## Setting the biaxial strain in the (001) plane to reach a wanted mean nearest-neighbour distance for HfNb2Pb3O9 (Cmmm)

We want the biaxial strain in the (001) plane that brings the mean nearest-neighbour distance of HfNb2Pb3O9 (Cmmm) to 2.154 Å, with a tolerance of 0.002 Å. To find it, we run calculations with PBEsol in VASP at several settings. For this exercise, a calculation can be done at -3, -2, -1 and 0 %, but not in between or beyond these values.

Our first try is at -1 %, and it comes out at 2.170 Å. So far the result is too high. Here it helps that stretching a crystal usually moves its atoms apart. Following that, we move to -2 %, which gives 2.155 Å. That is close enough to the target of 2.154 Å, and we can stop.